Target: density of RuAs2 (Pnnm) equal to 8.300 g/cm³ (tolerance 0.010 g/cm³). Varied: biaxial strain in the (001) plane. Method: MS2, VASP. Calculations are available only at 0, +0.8, +1.6 and +2.4 %.

A first calculation at +1.6 % gives 8.206 g/cm³. Value so far: too low. Physically, stretching a crystal usually lowers its density. The search therefore moves to 0 %, with the result 8.404 g/cm³. A linear estimate based on the last two runs gives +0.84 %. The closest available setting is +0.8 %. It yields 8.305 g/cm³. The result matches 8.300 g/cm³ within the tolerance. The search ends after three runs.